Finding a crystal with a chosen density of states near the Fermi level among crystals of space group Pmn2_1 that contain germanium

The search covers 10 crystals of space group Pmn2_1 that contain germanium. Its aim is a density of states near the Fermi level of 0.16 states/eV per atom, within 0.02 states/eV per atom. Each step is one calculation with LDA in SIESTA.

The mean atomic mass of each candidate is already known. The table lists it.

```
candidate,mean atomic mass (u)
Pt2SiGe,123
PtIrGe2,133
Pd2GeSn,101
TiPdSiGe,64
Ru2SiGe,76
CoPtSiGe,89
PtIrSiGe,122
TiNiGe2,63
TiCoSiGe,52
TiNiSiGe,52
```

This search draws on earlier results for crystals of space group Pmn2_1 that contain germanium. In those, the density of states near the Fermi level was mostly lower when the mean atomic mass was higher. The next candidate is chosen accordingly.

The calculation for Pd2GeSn comes first. Its density of states near the Fermi level is 0.24 states/eV per atom. This is above the target. The next candidate should have a higher mean atomic mass. The choice is PtIrSiGe (122 u), which gives 0.15 states/eV per atom. The crystal matches the target within the tolerance. No further candidates are needed.